# Finding the biaxial strain in the (0001) plane that sets the volume per atom of ReMo3Se4S4 (P-6m2)

Which biaxial strain in the (0001) plane brings the volume per atom of ReMo3Se4S4 (P-6m2) to 18.74 Å³? We accept results within 0.05 Å³. Each run is done with GPAW 26.7.0 at the PBE+D3(BJ) level. Runs are only possible at -1, 0, +1 and +2 %.

At 0 %, the first calculation gives 18.46 Å³. The last result is too low. The relevant physics is that stretching a crystal usually gives it more volume. +2 % lies on the side this suggests. Its result is 19.07 Å³. The last two runs suggest, by a straight line, a setting of about +0.9 %. The closest we can use is +1 %. It gives 18.76 Å³. The result falls within the tolerance. The search is done, with three runs in total.

This table gathers all runs described so far. Each row is one run, in order.

```
strain (%)  volume per atom (Å³)
0                          18.46
2                          19.07
1                          18.76
```